## Setting the Debye temperature of YIr (CsCl type) by adjusting the share of Ir replaced by Cu

Which share of Ir replaced by Cu brings the Debye temperature of YIr (CsCl type) to 280.7 K, give or take 3.0 K? The calculations below, done with PET-OMAD-S in UPET 0.3.1, settle it. The available runs are at 25, 50, 75 and 100 %, and computing at any other setting was not possible.

Starting at 25 %, the result is 228.1 K. With the first run at the end of the range already too low, the search could only move one way. Running 75 % gave 275.8 K. Still short of the target after a step the right way, so the run goes on to 100 %. It gives 282.7 K. That is within tolerance of the target, so the search stops here. Between the runs, an interpolation puts exactly 280.7 K at roughly 92.8 %.